The maximum zone-centre phonon frequency without LO shift of Sc3AlN4 (Cmmm) as a function of biaxial strain in the (001) plane

The task is to find the biaxial strain in the (001) plane at which Sc3AlN4 (Cmmm) has a maximum zone-centre phonon frequency without LO shift of 693.8 cm⁻¹, to within 2.0 cm⁻¹. Calculations with PET-OMAD-S, run in UPET, are used for this. The admissible settings are -1.6, -0.8, 0, +0.8 and +1.6 %, and no values between them are computed.

A first calculation at 0 % gives 704.6 cm⁻¹. The value is too high. To learn which way it moves, a second run is made at -0.8 %, and the result is 715.5 cm⁻¹. A straight line through the last two runs reaches the target at about +0.79 %. The nearest available setting is +0.8 %, which gives 693.9 cm⁻¹. The result lies within the tolerance of the target value, and the search stops after three runs.